### Finding the pressure that gives YSc3InN5 (Imm2) the wanted mean nearest-neighbour distance

Task: find the pressure at which the mean nearest-neighbour distance of YSc3InN5 (Imm2) reaches 2.223 Å, within 0.002 Å. We answer this with r2SCAN calculations in VASP 6.6.1. You can run the calculation at 0, 5, 10 and 15 GPa, but at no other setting.

At 0 GPa, the first run gives 2.269 Å. The current value is too high. Because pressure usually brings the atoms closer together, the next setting is 5 GPa. This run gives 2.252 Å.

A linear estimate from the last two runs gives about 13.5 GPa. The nearest setting available is 15 GPa. There we get 2.222 Å. The result is within the tolerance. The search is done.